What strain along [100] under uniaxial stress puts the volume per atom of ZrHfO4 (Pmmn) at 10.887 Å³? Within 0.006 Å³ is good enough. We try settings one by one with PBEsol in VASP. The choices are -1.6, -0.8, 0, +0.8 and +1.6 %. Those are the only settings we can run.

The first run is at 0 %, and it gives 10.942 Å³. Right now we are too high. Here is the physics: stretching a crystal usually gives it more volume. That points to −0.8 %. The result is 10.915 Å³. Put a straight line through those two points. The target sits at roughly −1.63 %. We run −1.6 %, the nearest setting, and get 10.889 Å³. This one is within the tolerance. So we are finished. It took three runs.